Which of 11 crystals of four elements has a volume per atom of 18.8 Å³, within 0.4 Å³? The volume per atom is calculated with PBE in VASP 6.6.1, one candidate at a time.

The mean atomic mass of each candidate is already known:

\begin{tabular}{lrr}
\hline
candidate & structure & mean atomic mass (u) \\
\hline
Sm3GaCoS7 & P6\_3 & 67 \\
Zr2HfSiO8 & I-4 & 43 \\
Y4TeSeO4 & Cmmm & 63 \\
HfSiSnC & Pmm2 & 84 \\
Rb3KSe2Br12 & P-4m2 & 78 \\
Al2GePbC & P3m1 & 69 \\
TiRuW2O8 & P2/m & 54 \\
CaMg2GaFe2 & P2\_1/m & 45 \\
CoNiRuGe6 & C2/c & 73 \\
LiGa2AgSi2 & P-3m1 & 52 \\
Ti4ZnGeC2 & P-6m2 & 44 \\
\hline
\end{tabular}

Guide for crystals of four elements, from earlier results: a higher mean atomic mass mostly comes with a larger volume per atom.

1. For LiGa2AgSi2, the first candidate, the result is 17.9 Å³.
2. Too low. Next comes TiRuW2O8, with a higher mean atomic mass of 54 u, giving 11.1 Å³.
3. The result for TiRuW2O8 moved away from the target, against the rule of thumb. Mean atomic mass is not all that counts. The search goes on. To bring the value up, Al2GePbC follows, whose mean atomic mass of 69 u is higher. Result: 19.3 Å³.
4. On a straight line through the last two points, the target lies near a mean atomic mass of 68 u. Sm3GaCoS7 (67 u) is nearest and yields 21.1 Å³.
5. For Sm3GaCoS7, the result moved away from the target. Mean atomic mass does not tell the whole story, so the search continues. Since the result is above the target, the next candidate has a lower mean atomic mass. The choice is Y4TeSeO4 (63 u), which gives 18.7 Å³.

The match to 18.8 Å³ identifies this crystal as the one sought. Five runs were made in all.